The Drude plasma energy of Ta (bcc) is to reach 9.014 eV, within 0.010 eV, by choice of the pressure. Runs use r2SCAN in the unnamed code. The settings open to calculation are 0, 1.5, 3 and 4.5 GPa, and no others.

Starting at 0 GPa gives 8.871 eV. Because the first run, at the end of the range, already came out too low, the search moves to the remaining side and continues with 1.5 GPa: 8.945 eV. Taking the last two runs as a straight line, the target falls at about 2.9 GPa. The closest setting available, 3 GPa, yields 9.018 eV. That is close enough to the target, so the search stops here.